Search across 12 crystals that contain zirconium. Target formation energy: -3.093 eV/atom ± 0.090 eV/atom. Each candidate is run with PBEsol in Quantum ESPRESSO 7.5. For each candidate, mean nearest-neighbour distance is already known from earlier calculations:

```
candidate,structure,mean nearest-neighbour distance (Å)
LaZrCoAu,Amm2,2.61
Zr4TiN5,R-3m,2.23
ZrTa2C3,I4/mmm,2.22
BaZr2PbO6,Amm2,2.17
ZrTiN2,R-3m,2.17
Zr5C2N3,I4/mmm,2.28
Zr2HfCN2,P-3m1,2.26
ZrHf2TiSi4,Pm,2.55
CaZr2PbO6,Amm2,2.11
Ca4ZrO6,R-3c,2.18
Sr4ZrHf2TiO12,P4/m,2.13
ZrHf2B6,R-3m,2.04
```

Guide for the selection: in earlier results for crystals that contain zirconium, mean nearest-neighbour distances and formation energies mostly rise together.

The first crystal calculated is ZrHf2TiSi4, with a formation energy of -0.903 eV/atom. The result is above target, so Ca4ZrO6, with a smaller mean nearest-neighbour distance of 2.18 Å, is next. It gives -3.097 eV/atom. -3.097 eV/atom for Ca4ZrO6 is within tolerance. Two runs in all.